This search goes through 16 crystals that contain gallium for a band gap of 1.24 eV, within 0.10 eV. PW91 calculations in GPAW 26.7.0 treat one candidate at a time. The structures used here are PBE relaxations. The table lists the known mean atomic mass for each candidate.

| candidate | structure | mean atomic mass (u) |
|---|---|---|
| Ga2S3 | R-3 | 47.13 |
| Ga5AsP4 | Imm2 | 54.74 |
| GaIn2As2P | Imm2 | 80.03 |
| Ga5As2PN2 | Cm | 55.74 |
| Sc2GaInSe6 | P-3m1 | 74.83 |
| GaInAsN | R3m | 68.37 |
| Al6Ga2P7N | Cm | 33.26 |
| GaInAsP | Pmn2_1 | 72.61 |
| GaInSb2 | R3m | 107.02 |
| Al3Ga2InN6 | Cm | 34.94 |
| AlGaIn2AsP3 | Pm | 61.77 |
| Ga4Sb3As | P3m1 | 89.89 |
| ScGa3O6 | R3 | 35.01 |
| LuGaO3 | C2/m | 58.54 |
| Nb3Ga | Pm-3n | 87.11 |
| NaGaO2 | P6_3/mmc | 31.18 |

Earlier results for crystals that contain gallium suggest that a higher mean atomic mass usually comes with a smaller band gap. The search uses this.

1. The search starts with Ga5As2PN2, which gives 0.00 eV.
2. Since the value is too low, NaGaO2 is tried next for its lower mean atomic mass of 31.18 u. It gives 1.25 eV.

This is the crystal that was looked for, so the search ends.